We searched 11 crystals that contain cobalt for one with a density of 6.29 g/cm³, to within 0.20 g/cm³. Candidates were calculated one after the other with PBEsol in VASP. The table below lists the mean atomic mass of each candidate, which is already known.

| candidate | structure | mean atomic mass (u) |
|---|---|---|
| Fe5Co3Pd2 | P4/mmm | 67 |
| Fe3Co | Immm | 57 |
| TiTa2Co8W | P3m1 | 89 |
| ZnCoTe2 | P4/mmm | 95 |
| Co8Si3Ge | Pm | 52 |
| CoNiSi2 | P2_1/m | 43 |
| MnCo3Ni | R3m | 58 |
| CoGe2 | I4/mcm | 68 |
| MnCoC2O6 | R-3 | 23 |
| CoCu4Pt | R-3m | 85 |
| MnFeCo5Pt | Pmmm | 75 |

The choice is guided by earlier results for crystals that contain cobalt: those with a higher mean atomic mass mostly also have a higher density.

A first calculation for Fe5Co3Pd2 gives 9.34 g/cm³. This is too high, so the next candidate should have a lower mean atomic mass. We chose CoNiSi2, with a mean atomic mass of 43 u, which gives 6.21 g/cm³. The search is complete: this is the crystal being looked for.